# A search among crystals of space group P-6m2 for a chosen net spin moment per atom

Among 10 crystals of space group P-6m2, a crystal with a net spin moment per atom of 1.27 μB, within 0.07 μB, was sought. Candidates were calculated one after another with LAK in VASP 6.6.1. Before these calculations, the structures had been relaxed using PBEsol.

Before the search, the density of states near the Fermi level of every candidate was available from earlier work, and these values were tabulated as follows.

| candidate | DOS within 0.2 eV of the Fermi level (states/eV per atom) |
|---|---|
| AlCo3 | 0.60 |
| Cr4AlSnC2 | 0.44 |
| Cr4AlPbC2 | 0.30 |
| Fe7Ni | 0.88 |
| CoRu2Mo | 0.87 |
| Sc2CrN2O2 | 0.12 |
| Co4PtGe | 0.87 |
| Mn3Fe3Sn2 | 0.73 |
| La2MoN2O2 | 0.12 |
| Co3NiCu3Ag | 0.59 |

Previous results for crystals of space group P-6m2 indicated that the density of states near the Fermi level and the net spin moment per atom mostly rose together, with a higher density of states near the Fermi level usually meaning a larger net spin moment per atom. This informed the selection.

First, Cr4AlSnC2 was calculated, with a result of 0.66 μB.

This was too low, so a crystal with a higher density of states near the Fermi level was tried next: Mn3Fe3Sn2, with a density of states near the Fermi level of 0.73 states/eV per atom. It gave 2.09 μB.

A linear estimate from the last two results put the target near a density of states near the Fermi level of 0.56 states/eV per atom. The closest remaining candidate was Co3NiCu3Ag (0.59 states/eV per atom), which gave 0.78 μB.

A straight line through the last two results placed the target at a density of states near the Fermi level of about 0.64 states/eV per atom. Of the remaining candidates, AlCo3 came nearest, with 0.60 states/eV per atom, and gave 1.31 μB.

This crystal met the target within the tolerance, which concluded the search after four runs.